This search looks for the share of Ge replaced by Si that brings the volume per atom of Ge3C (P-4m2) to 16.11 Å³, to within 0.10 Å³, using LDA in CP2K 2026.2. Because runs can only be performed at 0, 33.3, 66.7, 83.3 and 100 %, the question comes down to choosing among these settings.

A first calculation at 66.7 % yields 14.53 Å³. Too low, then. With just one result there is no telling which way to turn, so the search tries 100 % next and obtains 14.20 Å³.

Going that way made things worse, so the search switches sides and lands at 0 %, with a result of 16.12 Å³. The result sits close enough to the target to count as a hit, and the search finishes after three runs. Judging by interpolation between the runs, exactly 16.11 Å³ lies at around 0.4 %.